Candidate by candidate, LDA calculations in GPAW 26.7.0 test 8 crystals of space group P-62m for a band gap within 0.1 eV of 1.2 eV. We already know the mean atomic mass for all candidates. Here are the values.

```
candidate  mean atomic mass (u)
K5SeCl3                    42.3
SrLiP                      41.8
CaLiP                      26.0
BaNaP                      63.8
Ta6Si2Ge                  134.9
ScRuGe                     72.9
BaLiP                      58.4
MnNiP                      48.2
```

For crystals of space group P-62m, earlier results link the two properties in opposite directions: where the mean atomic mass is higher, the band gap is mostly smaller. That pattern steers the search.

1. The search starts with K5SeCl3. Its band gap is 0.6 eV.
2. Too low. We turn to CaLiP, whose mean atomic mass is lower at 26.0 u, and obtain 1.2 eV.

This crystal fits the target, and the search finishes after two runs.